Which of 12 point defects in crystals that contain silicon has a substitution energy of 3.38 eV, within 0.10 eV? Candidates are calculated one after another with PBEsol in VASP. The change in volume per atom of each candidate is known from earlier calculations and is listed below.

| candidate | crystal structure | defect | change in volume (%) |
|---|---|---|---|
| Si3GeO8 | R-3 | Al-doped, cell of 24 atoms | 1.7 |
| HfTiSi2C4 | P3m1 | In-doped, cell of 32 atoms | 2.9 |
| Ca3SiO5 | R3m | S-doped, cell of 27 atoms | 5.1 |
| TaSi2 | P6_422 | Sb-doped, cell of 27 atoms | 2.3 |
| WSi2 | I4/mmm | Nb-doped, −0.5% biaxial strain in the (001) plane, cell of 27 atoms | 0.6 |
| Si3Ge | R3 | As-doped, cell of 24 atoms | 0.1 |
| TiSi | Cmmm | Zr-doped, +1.2% biaxial strain in the (100) plane, cell of 32 atoms | 1.1 |
| HfSiSn2O8 | Cmm2 | Ga-doped, cell of 48 atoms | -0.9 |
| Hf2Si3C5 | P3m1 | Y-doped, cell of 40 atoms | 1.0 |
| TiPt6Si2 | P-6 | As-doped, cell of 27 atoms | 1.0 |
| CoNi3Si8 | Pmmm | Sb-doped, cell of 24 atoms | 4.5 |
| Cr3Si | Pm-3n | Sb-doped, cell of 32 atoms | 2.4 |

Earlier results for point defects in crystals that contain silicon show that those with a larger change in volume per atom mostly have a higher substitution energy. This is used to guide the choice of candidates.

First, Nb-doped WSi2 is calculated. Its substitution energy is -0.44 eV. The result is too low. S-doped Ca3SiO5, whose change in volume per atom is larger at 5.1 %, follows and gives 3.39 eV. The target of 3.38 eV is met by S-doped Ca3SiO5 at 3.39 eV after two runs.